At what biaxial strain in the (0001) plane does the strain normal to the plane of BaSrPt10 (P6/mmm) come to -1.149 %, within 0.100 %? To find out, we ran PET-MAD-S 1.6 calculations in UPET 0.3.1 at several settings. Only the settings -2, -1, +1 and +2 % are available for runs, so the search is limited to these.

The search begins at -2 %, where the value is 1.556 %. Our current value is too high. Physics points the way here: a crystal that is stretched in a plane usually gets thinner across it. Following that, we moved to +1 % and obtained -0.734 %. Fitting a straight line through the two most recent results gives about +1.5 %, and the nearest setting, +2 %, yields -1.441 %. We have to stop here without a match. The settings +1 % and +2 % sit next to each other, and their results bracket the target of -1.149 %, but both miss it by more than the tolerance allows. The better one is +2 %, at -1.441 %, and a straight line between them crosses the target near +1.6 %.

Taken together, the calculations above make up the following sequence of runs.

```
strain (%)  normal strain (%)
-2                      1.556
1                      -0.734
2                      -1.441
```